### Screening crystals that contain gallium for band gap

The task is to find a crystal with a band gap of 0.634 eV, within 0.070 eV, among 11 crystals that contain gallium. The band gap of each candidate is computed separately with HSE06 in PySCF 2.15.1. Structural relaxation was carried out separately, with PBE, prior to these calculations. The table lists the known mean atomic mass of every candidate.

| candidate | structure | mean atomic mass (u) |
|---|---|---|
| GaIn2P3 | P3m1 | 65 |
| GaInN2 | P3m1 | 53 |
| AlGa2InSb4 | P3m1 | 96 |
| GaIn2Sb3 | P3m1 | 111 |
| AlGaIn2Sb4 | P-4m2 | 102 |
| Ga2AsP | P-4m2 | 61 |
| Al2GaInN4 | P3m1 | 37 |
| Ga3AlAs4 | P-43m | 67 |
| LiGaC | P6_3/mmc | 30 |
| Ga3AsP2 | P3m1 | 58 |
| AlGa3Sb4 | P-43m | 90 |

Earlier results for crystals that contain gallium show that those with a higher mean atomic mass mostly have a smaller band gap. This guides the choice of the next candidate. We begin with AlGa2InSb4 and obtain 0.000 eV. This is too low, so a crystal with a lower mean atomic mass is tried next: Ga3AlAs4, whose mean atomic mass is 67 u. It gives 1.171 eV. The result exceeds the target. We therefore choose AlGa3Sb4, whose mean atomic mass is higher (90 u), and obtain 0.613 eV. The result meets the target of 0.634 eV, so this is the crystal that was looked for.